# Search over biaxial strain in the (0001) plane for a target density of Mg2SiGeO6 (R3)

Calculations with MACE-MPA-0+D3(BJ) in MACE are used to find the biaxial strain in the (0001) plane at which the density of Mg2SiGeO6 (R3) comes to 4.294 g/cm³, within 0.005 g/cm³. For this question, results can be obtained at 0, +0.5, +1 and +1.5 % only.

A first run was made at 0 %, giving 4.363 g/cm³.

Because stretching a crystal usually lowers its density, a value that is too high indicates on which side the next setting should lie. The run is therefore made with +1 %. It gives 4.296 g/cm³.

As the target is reached within the tolerance, the search is stopped. Two runs were made in all.